Setting the density of YIn3 (Cu3Au type) by adjustment of the pressure

Calculations with UPET 0.3.1, using PET-OMAD-S, are employed to determine the pressure at which the density of YIn3 (Cu3Au type) equals 7.80 g/cm³ to within 0.04 g/cm³. Calculations are, however, available only at 0, 2, 4, 6 and 8 GPa, so the answer must be drawn from these settings alone.

We begin at 0 GPa, which gives 7.57 g/cm³. It is known that pressure raises the density. As the result obtained so far is too low, the search moves accordingly to 4 GPa, where the value is 8.02 g/cm³. A straight line through the last two runs reaches the target at about 2.0 GPa. The nearest available setting is 2 GPa, which gives 7.81 g/cm³. The target of 7.80 g/cm³ is thereby met to within the tolerance, and the search stops here.